The question was at which biaxial strain in the (001) plane the volume per atom of ZrTiO4 (C2/m) reaches 12.683 Å³, within 0.010 Å³. I answered it with rigid-ion Morse calculations in LAMMPS. For the setting itself, the options are limited to -1.5, -1, -0.5 and 0 %.

At -0.5 %, the first result was 12.758 Å³.

With the current value too high, and given that stretching a crystal usually gives it more volume, the sensible next step was -1 %. It produced 12.677 Å³. Since that falls inside the tolerance, no further runs were needed. In total it took two runs.